For ZrHfTaS6 (single layer), the question is what biaxial strain in its plane gives a film height of 3.041 Å, within 0.006 Å. Runs at different settings were calculated in SIESTA 5.4.2 with AM05. Only a fixed set of settings is available for the runs, namely -1.2, 0, +1.2 and +2.4 %.

A first run is made at 0 %, and it gives 3.004 Å. So far the value is too low, and one run cannot tell which way to go. The second run, at +2.4 %, gives 2.929 Å.

Drawing a straight line through the last two results puts the target at about -1.2 %. The closest available setting is -1.2 %, and there the value is 3.042 Å. This meets the target of 3.041 Å within the tolerance, and the search ends.